The aim here is to find the biaxial strain in the (11-20) plane that gives Mg4Ta2O9 (P-3c1) a volume per atom of 11.547 Å³ within 0.020 Å³. All calculations were done with SevenNet-0 in SevenNet 0.13.0. Only 0, +1, +2 and +3 % can be used as settings.

A first run at 0 % results in 11.137 Å³.
The value so far is too low. Since stretching a crystal usually gives it more volume, I moved to +2 %, which gave 11.404 Å³.
A straight line through the last two runs reaches the target at about +3.1 %. The nearest available setting is +3 %, which gives 11.538 Å³.
That is close enough to the target of 11.547 Å³, and no further runs were needed.

Below, each run mentioned in the text appears in the order in which I performed it.

```
strain (%)	volume per atom (Å³)
0	11.137
2	11.404
3	11.538
```